We looked for a crystal among 13 crystals that contain silicon whose longitudinal speed of sound is 8.5 km/s, with a tolerance of 0.1 km/s. Each candidate was calculated in turn with PET-OMat-S in UPET.

To guide the search, the table shows the known mean atomic mass of each candidate.

\begin{tabular}{lrr}
\hline
candidate & structure & mean atomic mass (u) \\
\hline
ZrPdSi2 & Pmc2\_1 & 63.5 \\
Hf2PdPtSiGe & Pmm2 & 126.5 \\
HfTi2WSi4 & Pm & 71.3 \\
Ni3PdSiGe & Pmma & 63.9 \\
Si6Ge3Sn2C & Cm & 53.0 \\
TiNbW2Si4 & Pmm2 & 77.6 \\
Co2Ni2SiGe & P3m1 & 56.0 \\
HfNbCo4Si4 & Cmmm & 61.9 \\
VMoSiGe3 & Cm & 65.5 \\
TiTaW2Si4 & Pmm2 & 88.6 \\
TiVSi4 & P2/c & 35.2 \\
Zr2Ni4PdIrSi8 & Pm & 58.8 \\
Ni2Ir3Si10 & I4/mmm & 65.0 \\
\hline
\end{tabular}

Our choice was guided by earlier results for crystals that contain silicon, where those with a higher mean atomic mass mostly have a lower longitudinal speed of sound.

The first candidate is HfNbCo4Si4, and its longitudinal speed of sound comes out as 6.4 km/s.

That falls short of the target. Moving to a lower mean atomic mass, we tried TiVSi4 at 35.2 u, which gives 8.5 km/s.

This matches 8.5 km/s within the tolerance, so the search is over.